Target strain normal to the plane of Sn2Se3S (P-3m1) reached through the biaxial strain in the (0001) plane

At which biaxial strain in the (0001) plane does the strain normal to the plane of Sn2Se3S (P-3m1) come to -0.43 %, within 0.08 %? This is determined with r2SCAN+D3(BJ) in VASP. Calculations are available for -1, -0.5, +0.5 and +1 % only.

Starting at -1 %, a value of 0.82 % is obtained. So far the value is too high. -0.5 % is tried next, since a crystal that is stretched in a plane usually gets thinner across it. It gives 0.42 %. Linear estimation from the last two results gives about +0.56 %. At +0.5 %, the nearest setting available, -0.40 % is obtained. The target of -0.43 % is met within the tolerance, and the search is stopped.